### Adjustment of the density of GaInAsP (Pmm2) by pressure

The following runs, performed with PET-OMat-S in UPET, seek the pressure that brings the density of GaInAsP (Pmm2) to 4.84 g/cm³, with a tolerance of 0.01 g/cm³. Calculations are available only at the following settings: 0, 0.5, 1 and 2 GPa.

The first run, at 0 GPa, gives 4.81 g/cm³.

So far the result is too low. It is known that pressure raises the density. The search therefore moves to 1 GPa, which yields 4.89 g/cm³.

A straight line through the last two runs reaches the target at about 0.38 GPa. The nearest available setting is 0.5 GPa, which gives 4.85 g/cm³.

The deviation from the target is within the tolerance, and the search stops here.